Looking among crystals of four elements for one with a given Debye temperature

Out of 8 crystals of four elements, which one has a Debye temperature of 364.21 K within 20.00 K? Candidates are calculated one at a time with PET-OMat-S in UPET to answer this.

Here are the values of mean nearest-neighbour distance for the candidates, all from earlier calculations:

```
candidate    structure  mean nearest-neighbour distance (Å)
CoNi2PtSi8        P4mm                                 2.35
Hf2NbCN2          P3m1                                 2.23
BaHfAl4Au4        P4mm                                 2.68
Na2In3AgS6        C2/m                                 2.70
Sc2AlInN4         Fmmm                                 2.19
Ag4TeSe2S3        C2/m                                 2.66
La4Al3FeO12      Im-3m                                 2.06
Mg3Zn3In4N8         C2                                 2.06
```

For crystals of four elements, earlier results show that the Debye temperature is mostly lower where the mean nearest-neighbour distance is larger, so the search follows that trend.

First up is Na2In3AgS6, with a result of 267.74 K.

Being too low, this calls for a candidate with a mean nearest-neighbour distance that is smaller. BaHfAl4Au4, at 2.68 Å, gives 179.82 K.

The result for BaHfAl4Au4 moved away from the target, against the rule of thumb, so the mean nearest-neighbour distance is evidently not all that matters. The search continues regardless. Being too low, this calls for a candidate with a mean nearest-neighbour distance that is smaller. CoNi2PtSi8, at 2.35 Å, gives 367.87 K.

This is the crystal we were looking for, so the search stops here.